At which share of O replaced by S does the density of ZnO (zinc blende) reach 4.994 g/cm³, within 0.070 g/cm³? Calculations with SevenNet-0 in SevenNet answer this. Calculations are available only at the following settings: 0, 25, 50, 75 and 100 %.

A first run at 100 % yields 3.996 g/cm³. Since the first run already sat at one end of the range of settings and its value was too low, the remaining candidates all lie on one side of it. Of these, 50 % comes next, and it gives 4.664 g/cm³.

If we draw a straight line through the last two results, it meets the target near 25 %. We run at 25 %, the closest setting available, and obtain 5.023 g/cm³. This is within the tolerance of the target, so the search ends here.